## Finding the biaxial strain in the (100) plane that gives CuInS2 (I-42d) the wanted volume per atom

At which biaxial strain in the (100) plane does the volume per atom of CuInS2 (I-42d) come to 21.39 Å³, within 0.02 Å³? We answer this with HSE06 calculations in the unnamed plane-wave code. The workflow supports runs at -3, -2, -1 and 0 % and at no other settings.

Our first run is at 0 % and gives 21.54 Å³.

So far the result is too high. We know that stretching a crystal usually gives it more volume, and that points the search toward -1 %. The run with -1 % gave 21.39 Å³.

This meets the target of 21.39 Å³ within the tolerance, so no further runs are needed.